Finding the share of Al replaced by In that gives AlCuO2 (R-3m) a chosen Debye temperature

The goal is to find the share of Al replaced by In that gives AlCuO2 (R-3m) a Debye temperature of 504.16 K, within 10.00 K. Calculations with PBEsol in VASP 6.6.1 are used for this. Results can be computed for 0, 33.3, 66.7 and 100 %, but not for any other setting.

A first run is made at 0 %. It gives 621.44 K. A value above the target at the end of the range leaves only one direction open. The run with 66.7 % comes next and gives 413.14 K. The last two runs define a straight line. This line reaches the target at roughly 38 %. The run at the nearest setting, 33.3 %, gives 505.03 K. This result is within the tolerance of the target. The search ends here.